Tuning the mean nearest-neighbour distance of ZnO (rock salt) by pressure

This search determines the pressure that gives ZnO (rock salt) a mean nearest-neighbour distance of 2.097 Å within 0.002 Å. Each run is a PBEsol calculation in VASP. Results can be obtained for 0, 3, 6 and 12 GPa, and for no setting in between or beyond.

At 0 GPa, the first calculation gives 2.137 Å.
The value so far is too high. Since pressure usually brings the atoms closer together, the next setting is 3 GPa, which gives 2.126 Å.
The linear estimate from the last two runs is about 10.9 GPa. The closest setting that can be run is 12 GPa, and it gives 2.097 Å.
This run is within the tolerance. No further settings are tried.

Runs described in this section are collected below in the order they were carried out.

| pressure (GPa) | mean nearest-neighbour distance (Å) |
|---|---|
| 0 | 2.137 |
| 3 | 2.126 |
| 12 | 2.097 |